Which of 9 crystals of space group P-6m2 that contain nitrogen has a minimum direct gap of 0.53 eV, within 0.05 eV? Candidates were calculated one at a time using PBE in Quantum ESPRESSO.

The mean atomic mass was known for each candidate in advance:

```
candidate  mean atomic mass (u)
ScGaN2                     35.7
Be2InN2Cl                  32.7
ScBe2N2Cl                  21.1
Be2AlN2Cl                  18.1
Sc3InN4                    38.2
GaAlN2                     31.2
Be2GaN2Cl                  25.2
Ba6GeTeN2                 105.2
ScInN2                     46.9
```

Earlier results for crystals of space group P-6m2 that contain nitrogen showed that those with a higher mean atomic mass mostly had a smaller minimum direct gap. This trend was used to choose the next candidate.

1. Run one was done for Be2AlN2Cl and gave 2.03 eV.
2. Since the value exceeded the target, Ba6GeTeN2 was chosen for its higher mean atomic mass of 105.2 u. The result was 0.42 eV.
3. Since the value fell short of the target, ScInN2 was chosen for its lower mean atomic mass of 46.9 u. The result was 0.53 eV.

The result met the target of 0.53 eV within the tolerance, so this was the crystal being sought.